## Searching crystals of space group I-4m2 for a wanted Young's modulus

We search 11 crystals of space group I-4m2 for a Young's modulus of 78.4 GPa. The tolerance is 10.0 GPa. Candidates are calculated one at a time with PBEsol in the unnamed code. The formation energy of every candidate is known from earlier calculations. Here they are.

| candidate | formation energy (eV/atom) |
|---|---|
| SiGe9 | 0.0103 |
| AlGa2In2As5 | −0.2741 |
| ZrHf2TiN4 | −1.8730 |
| TiTaNb2C4 | −0.7540 |
| AlGa4Sb5 | −0.1170 |
| TaWO4 | −2.2676 |
| Zr2HfAlN4 | −1.6317 |
| Ga2InP3 | −0.3203 |
| ZrTi2WGe4 | −0.2681 |
| ZrHfSi2S8 | −1.0711 |
| TiPtRuSi2 | −0.6706 |

The trend holds within crystals of space group I-4m2. Earlier results link a higher formation energy to a lower Young's modulus in most cases. So the formation energy guides the choice. First candidate: TiTaNb2C4, with a Young's modulus of 551.0 GPa. We are above the target. We pick a crystal with a higher formation energy. That is AlGa4Sb5, with −0.1170 eV/atom, and it gives 77.4 GPa. This crystal is the one sought. The search took two runs.